Calculations with r2SCAN in GPAW serve to find the pressure at which the mean nearest-neighbour distance of KI (rock salt) equals 3.43 Å within 0.01 Å. Runs could be performed at 0, 1.5, 3 and 4.5 GPa and at no other settings.

Starting at 4.5 GPa, the result is 3.30 Å. The value so far is too low. Since pressure usually brings the atoms closer together, the next setting is 3 GPa, which gives 3.35 Å. By a linear estimate from the last two runs, the target lies at about 0.6 GPa. The nearest setting, 0 GPa, yields 3.54 Å. Drawn through the last two runs, a straight line meets the target at about 1.7 GPa. The next run is at 1.5 GPa, the nearest setting, and gives 3.43 Å. This is close enough to the target, and four runs suffice.

The following table gives all runs in the order of their execution.

\begin{tabular}{lr}
\hline
pressure (GPa) & mean nearest-neighbour distance (Å) \\
\hline
4.5 & 3.30 \\
3 & 3.35 \\
0 & 3.54 \\
1.5 & 3.43 \\
\hline
\end{tabular}